Adjustment of biaxial strain in the (001) plane to reach a target minimum direct gap in CdHg3Br8 (P-42m)

The question considered here is the biaxial strain in the (001) plane at which CdHg3Br8 (P-42m) attains a minimum direct gap of 1.507 eV, with a tolerance of 0.004 eV. Calculations with PBE+D3(BJ), carried out in VASP 6.6.1, are used to answer it. Calculations are available only at -2, -1, 0, +1 and +2 %.

At -2 %, the starting point, the calculation gives 1.521 eV.

A value that is too high at the very edge of the range leaves only one direction open. Accordingly, 0 % is tried next, with a result of 1.491 eV.

A straight line through the two most recent results suggests the target near -1.1 %. The closest available setting is at -1 %, and there the value is 1.509 eV.

This lies within the tolerance, and no further runs are required.